# A target electron affinity among films that contain boron

Here we have 11 films that contain boron, and we want the one whose electron affinity is 3.02 eV, give or take 0.09 eV. The electron affinity of each candidate gets calculated with PBEsol in Quantum ESPRESSO 7.5, one after the other.

The table below lists the band gap of each candidate, known from earlier calculations.

| candidate | crystal structure | film | band gap (eV) |
|---|---|---|---|
| GaCu2BS4(100) | I-4 | 7.6 Å | 1.230 |
| LiBeBO3(010) | P-1 | 4.0 Å | 4.355 |
| LaBO3(010) | Pnma | 5.1 Å | 3.601 |
| Sr2MgB2S6(100) | C2/m | 14.5 Å | 1.468 |
| GaBSO2(010) | Ima2 | 13.5 Å | 1.183 |
| CuBS2(110) | I-42d | 5.3 Å | 1.094 |
| InBSb2(11-20) | P3m1 | 4.0 Å | 0.646 |
| AlBBiAs(11-20) | R3m | 3.9 Å | 1.053 |
| Mg3BN3(110) | P4/mmm | 4.4 Å | 0.976 |
| GaBSbN(11-20) | P3m1 | 3.4 Å | 1.454 |
| GaCu2BSe4(100) | I-4 | 10.8 Å | 0.289 |

So for films that contain boron, earlier results say the band gap and the electron affinity mostly move in opposite directions. A larger band gap tends to mean a smaller electron affinity, and we pick on that basis.

Starting with InBSb2(11-20), we get an electron affinity of 4.30 eV. The result exceeds the target, and the search turns to a larger band gap. The choice is Sr2MgB2S6(100), at 1.468 eV, which yields 2.98 eV. So this is the crystal we were looking for.